## Choosing the pressure at which ZrHfSnO6 (P3m1) attains a required band gap

For ZrHfSnO6 (P3m1), which pressure gives a band gap of 2.576 eV, within 0.030 eV? We answer this with calculations in FLEUR, using WC. The geometries were not relaxed with the method used here but beforehand with PBE. Only the settings 0, 5, 10 and 15 GPa are available for calculation.

The search starts at 0 GPa. The result there is 2.362 eV.

With the first run already at an end of the range and its value too low, there was just one direction left to go. Moving that way to 5 GPa gave 2.579 eV. This is within the tolerance of the target, and the search is complete.